Among 12 crystals of space group R-3m, one with a density within 0.50 g/cm³ of 7.49 g/cm³ is sought. Calculations with EAM in LAMMPS are run for one candidate at a time.

Already available for all candidates is the mean atomic mass, given in this table.

| candidate | mean atomic mass (u) |
|---|---|
| TaPd | 143.7 |
| AlCo4Ni2Pt | 71.9 |
| Au | 197.0 |
| Au5Pt3 | 196.3 |
| AgPd | 107.1 |
| Al2Cu5Pt | 70.8 |
| Co2Ni2Pt | 86.1 |
| FeMo3 | 85.9 |
| Mg2Cu3Au | 72.7 |
| AlPb | 117.1 |
| CoAg | 83.4 |
| Zr2Ti3 | 65.2 |

Earlier results for crystals of space group R-3m show that those with a higher mean atomic mass mostly have a higher density. This guides the choice of candidates.

The first candidate is FeMo3, and its density comes out as 9.73 g/cm³.

Too high. The search turns to Zr2Ti3, whose mean atomic mass of 65.2 u is lower, and finds 5.49 g/cm³.

A linear estimate from the last two results gives a mean atomic mass of about 75.0 u. With 72.7 u, Mg2Cu3Au is the closest of the remaining crystals, and it yields 7.49 g/cm³.

That makes it the crystal sought, and the search stops after three runs.